For Ca2ZnN2 (I4/mmm), the question is which share of Ca replaced by Ba brings the volume per atom to 22.831 Å³, within 0.300 Å³. This is answered by calculations with MACE-MPA-0 in MACE. Runs are limited to 0, 25, 50, 75 and 100 %, and no intermediate settings are available.

Starting at 50 %, we obtain 19.997 Å³. The value falls short of the target. Since one run alone does not indicate the direction, we try 100 % next and obtain 22.926 Å³. With this, the target of 22.831 Å³ is met within the tolerance, and the search stops here.